This section identifies which of 12 point defects in crystals that contain cadmium reaches a change in volume per atom of -1.459 % to within 0.200 %. Each candidate is calculated in turn with PET-OMat-S in UPET 0.3.1.

Earlier calculations provide the distance to the site's neighbours of each candidate, listed as follows.

| candidate | crystal structure | defect | mean distance to neighbours (Å) |
|---|---|---|---|
| Cd4Se3S | P-43m | Ga-doped, cell of 32 atoms | 2.462 |
| HgCdTe2 | R3m | Sb-doped, cell of 28 atoms | 3.021 |
| CaCd2P2 | P-3m1 | Na-doped, cell of 30 atoms | 3.050 |
| CdSiH6 | R-3 | Al-doped, cell of 32 atoms | 1.754 |
| ZnCd5Se2S4 | Cm | Br-doped, cell of 24 atoms | 2.885 |
| Cd2SeS | R3m | 14.3% As, +0.5% biaxial strain in the (0001) plane | 2.581 |
| MgCdSeS | P3m1 | In-doped, cell of 36 atoms | 2.578 |
| CdHgTeS | Pmm2 | 12.5% Au, +2% biaxial strain in the (001) plane | 2.687 |
| Cd4TeSeS2 | I-42m | P-doped, cell of 32 atoms | 2.506 |
| Cr2CdS4 | spinel | Au-doped, cell of 28 atoms | 2.470 |
| Li2ZnCdP2 | P-4m2 | 6.25% Pb | 2.768 |
| Cd8SeS7 | Cmmm | As-doped, cell of 32 atoms | 2.785 |

Among point defects in crystals that contain cadmium, a larger distance to the site's neighbours mostly goes with a larger change in volume per atom, according to earlier results. The search uses this trend.

1. We start with In-doped MgCdSeS, which gives 0.377 %.
2. This is above the target, so a crystal with a smaller distance to the site's neighbours is next: Au-doped Cr2CdS4, with 2.470 Å. It gives -1.522 %.

This crystal meets the target, and no further candidates are examined.